# Screening crystals of space group I4_1md by volume per atom

Here the question is which of 11 crystals of space group I4_1md reaches a volume per atom of 11.2 Å³, within 0.8 Å³. We answer it by calculating one candidate after another with PET-MAD-S 1.6 in UPET.

For every candidate, the mean atomic mass is available beforehand and appears in the table below.

```
candidate  mean atomic mass (u)
TaP                         106
TaGe                        127
HfPbO4                       75
GeSnO4                       43
In2TeS2                      84
NbAs                         84
Ga2TeSe2                     85
NbP                          62
Bi2TeS2                     122
WAs                         129
NbRhO4                       43
```

Among crystals of space group I4_1md, a higher mean atomic mass mostly goes with a larger volume per atom, as earlier results show. The search uses this to pick candidates. A calculation for WAs, the first candidate, yields 16.2 Å³. The value lies above the target, and TaP, with a lower mean atomic mass of 106 u, comes next. The calculation yields 15.7 Å³. That is too high, so the next candidate has a lower mean atomic mass: Ga2TeSe2, at 85 u. It gives 29.0 Å³. For Ga2TeSe2, the value moves the wrong way despite its mean atomic mass, which shows the limits of the rule of thumb. The search continues. To bring the result down, the next candidate is GeSnO4, whose mean atomic mass of 43 u is lower. It gives 10.7 Å³. At 10.7 Å³, GeSnO4 lies close enough to 11.2 Å³, and four runs complete the search.